Selecting from crystals of three elements by Young's modulus

Which of these 15 crystals of three elements has a Young's modulus of 198.7 GPa, within 9.0 GPa? We calculate the Young's modulus with SevenNet-0+D3(BJ) in SevenNet 0.13.0, one candidate at a time. The table below lists the volume per atom of each candidate, taken from earlier calculations.

```
candidate  structure  volume per atom (Å³)
Zn4TeSe3        P3m1                24.065
GeSn2Se6       P-31m                25.321
Sc2H3Br3         R32                16.473
LiBiO3           R-3                12.483
ScIn3O6        P-3m1                13.428
Al5Sb4As        Imm2                27.673
NbBiO4          P2/c                13.441
MgSiO3          C2/m                10.022
ZrGeO4          Cmmm                11.321
Sb4Se5S       Pmn2_1                25.743
In2SeS         P-3m1                27.983
Sc3Al2N5        C2/m                10.155
ScGaO3          C2/m                11.914
MgHgTe2         P3m1                34.094
MgMnS2         P-4m2                21.500
```

Among crystals of three elements, a larger volume per atom has mostly gone with a lower Young's modulus in earlier results. This tells us where to look first.

We begin with ScGaO3, which gives 156.2 GPa.

We fell short, so next comes MgSiO3, whose volume per atom of 10.022 Å³ is smaller. Its result is 199.7 GPa.

That is within the tolerance, so this crystal is the one we wanted.